Using PBE in VASP, we looked for the strain along [100] under uniaxial stress at which the volume per atom of Sc4AlN5 (I4/mmm) equals 11.10 Å³ to within 0.01 Å³. Only the settings -2, -1, 0, +1 and +2 % are available for runs, so the search is limited to these.

A first run at −1 % comes out at 10.96 Å³. Our current value is too low. Physics points the way here: stretching a crystal usually gives it more volume. Following that, we moved to 0 % and obtained 11.03 Å³.

A linear estimate based on the last two runs suggests about +1.0 %, so the next run is at +1 %, which comes out at 11.10 Å³. This meets the tolerance, and the search is finished.